Search over biaxial strain in the (001) plane for a target density in Pb3Se2S (Immm)

The following runs, performed with r2SCAN in the unnamed plane-wave code, seek the biaxial strain in the (001) plane that brings the density of Pb3Se2S (Immm) to 7.71 g/cm³, with a tolerance of 0.01 g/cm³. Calculations are available only at the following settings: 0, +1.2, +2.4 and +3.6 %.

The initial setting is 0 %, and the corresponding result is 7.88 g/cm³. So far the result is too high. It is known that stretching a crystal usually lowers its density. The search therefore moves to +1.2 %, which yields 7.79 g/cm³. From the last two runs, a linear estimate puts the target at about +2.3 %. Of the settings available, +2.4 % lies closest, and there the result is 7.71 g/cm³. The search concludes after three runs: at +2.4 % the 7.71 g/cm³ target is met, with 7.71 g/cm³.